Finding the share of Zr replaced by Hf at which CaZrS3 (Pnma) reaches a target lattice parameter a

Using MACE at the MACE-MPA-0 level, I search for the share of Zr replaced by Hf that brings the lattice parameter a of CaZrS3 (Pnma) to 8.462 Å, with a tolerance of 0.002 Å. For this question I was limited to 0, 25, 50, 75 and 100 %.

At 25 %, the first calculation yields 8.474 Å. This is too high, and a single run does not show which direction to take, so I run a second calculation at 0 %. It gives 8.482 Å. The last step went in the wrong direction, so I turn to 50 %, on the other side. This gives 8.471 Å.

A straight line through the last two runs reaches the target at about 91 %. The nearest available setting is 100 %, which gives 8.449 Å. Following a straight line through the last two runs, the target should lie near 70 %. The nearest available setting, 75 %, gives 8.461 Å. This is close enough to 8.462 Å to meet the tolerance, and I stopped there.